At which biaxial strain in the (010) plane does the mean nearest-neighbour distance of Hf3C2N (C2/m) come to 2.291 Å, within 0.001 Å? The search answers this with PBEsol calculations in VASP. Calculations are available only at 0, +0.75, +1.5 and +2.25 %.

The starting point is +0.75 %. There the value is 2.282 Å. A result that is too low calls for a change of setting. The change is chosen because stretching a crystal usually moves its atoms apart. +1.5 % is taken next. It yields 2.286 Å. By a straight line through the last two results, the target lies at about +2.44 %. Of the available settings, +2.25 % is nearest. It yields 2.291 Å. The target of 2.291 Å is reached within the tolerance. The search ends after three runs.